Biaxial strain in its plane as a control on the electron affinity of MnBi2Te4 (single layer)

We ask at which biaxial strain in its plane the electron affinity of MnBi2Te4 (single layer) reaches 3.73 eV, within 0.01 eV, and answer this with HSE06 calculations in VASP. The crystal structures entering these calculations had been relaxed with PBEsol in a prior step. It should be kept in mind that the calculations were restricted to -0.8, 0, +0.8 and +1.6 %.

At 0 %, the initial run returns 3.77 eV.

The value lies above the target. Since one run alone cannot show the direction, we try +0.8 % next and obtain 3.81 eV.

A straight line through the last two runs reaches the target at about -0.80 %. The nearest available setting is -0.8 %, which gives 3.73 eV.

That result is close enough to the target, so no further runs are needed. In total the search took three runs.